Among 12 crystals of space group P-6m2, the aim is to find one with a Fermi velocity of 3.26 ×10⁵ m/s, within 0.10 ×10⁵ m/s, by calculating the Fermi velocity with PBE in GPAW for one candidate after another. Each candidate's mean atomic mass is known beforehand and appears in the table below.

```
candidate  mean atomic mass (u)
Co3Rh                     69.93
WMoSb2                   130.83
TaFeN2                    66.20
HfAlW                    129.77
TiAl2Ag                   52.43
TiAlW                     86.23
LaGaGe                    93.75
Fe3Pd                     68.49
Mn2PI                     66.94
TaWC2                     97.20
HfVN2                     64.36
TaNbN2                    75.47
```

Since earlier results for crystals of space group P-6m2 show a higher mean atomic mass mostly going with a higher Fermi velocity, the candidates are chosen accordingly.

The search starts with HfVN2, which gives 3.15 ×10⁵ m/s.

Since the result is too low, the next candidate has a higher mean atomic mass. This is TaFeN2, at 66.20 u, and it gives 1.85 ×10⁵ m/s.

The result for TaFeN2 went the wrong way, which shows that the mean atomic mass is not the only thing that counts. The search continues from here. Next, because the value is too low, comes TiAlW, whose mean atomic mass of 86.23 u is higher. Its result is 4.92 ×10⁵ m/s.

Linear estimation from the last two results suggests a mean atomic mass of about 75.40 u. Nearest among those left is TaNbN2, with 75.47 u, which gives 4.28 ×10⁵ m/s.

With the result above the target, Mn2PI is chosen for its lower mean atomic mass of 66.94 u. It gives 2.80 ×10⁵ m/s.

A straight line through the last two results puts the target at a mean atomic mass of about 69.59 u. Of those left, Co3Rh comes nearest (69.93 u), and it gives 3.22 ×10⁵ m/s.

The crystal thus meets the target within the tolerance, and the search ended.